At which thickness of a film with (001) faces the mean nearest-neighbour distance of InN (rock salt) reaches 2.3087 Å, within 0.0008 Å, is determined below by a series of PET-OMAD-S calculations in UPET. The available runs are restricted to the settings 4.7, 7.1, 9.4 and 11.8 Å.

The search starts at 4.7 Å, where the result is 2.2868 Å. Because the initial run was made at the extreme setting and its value was too low, the search could continue in one direction only. At 7.1 Å the value is 2.3006 Å.

The last step moved in the right direction but not far enough. The next run, at 11.8 Å, goes further and gives 2.3092 Å. This meets the target within the tolerance, and the search is concluded.